### Tuning the volume per atom of TiCu (P4/nmm) by pressure

Calculations with PBE, carried out in VASP, are used to find the pressure at which TiCu (P4/nmm) has a volume per atom of 14.05 Å³, to within 0.04 Å³. At settings other than 0, 2, 4, 6 and 8 GPa, no runs could be done.

At 6 GPa, the first calculation yields 13.86 Å³.

The current result is too low, and pressure lowers the volume per atom. This fixes the side on which the next setting is chosen. At 2 GPa the calculation gives 14.24 Å³.

A straight line fitted through the two latest points meets the target near 4.0 GPa. The closest setting available, 4 GPa, yields 14.04 Å³.

The result 14.04 Å³ at 4 GPa lies within the tolerance. The search ends after three runs.